# Looking through crystals of four elements for a given formation energy

This entry searches 12 crystals of four elements for one with a formation energy of -1.890 eV/atom, allowing 0.100 eV/atom. I calculate candidates in turn with PBEsol, using ABINIT. The following table shows the volume per atom of the candidates, as obtained in earlier calculations.

```
candidate  structure  volume per atom (Å³)
BaZrB2O6         R-3                 12.99
KGaGeO4         P6_3                 15.79
HfTiPb2O6       P4mm                 13.28
HfTiGe2O8       C2/m                 10.39
Al2GaPN2        P3m1                 13.62
BeCdTeSe        P3m1                 24.95
SiGe2SnO8       Imm2                  9.70
MgZn2TeS2       P3m1                 23.19
KWN2F         P4/mmm                 12.96
AlGaSbAs        Pmm2                 25.75
NaLiTa2O6         R3                 11.25
HfSi2GeO8      I-4m2                 10.07
```

Earlier results for crystals of four elements show that those with a larger volume per atom mostly have a higher formation energy. This guides the choice of the next candidate.

First candidate: AlGaSbAs, with a formation energy of -0.215 eV/atom.

Since the value is too high, a smaller volume per atom is needed. KGaGeO4 has 15.79 Å³ and gives -1.869 eV/atom.

That matches the target of -1.890 eV/atom, and the search stops after two runs.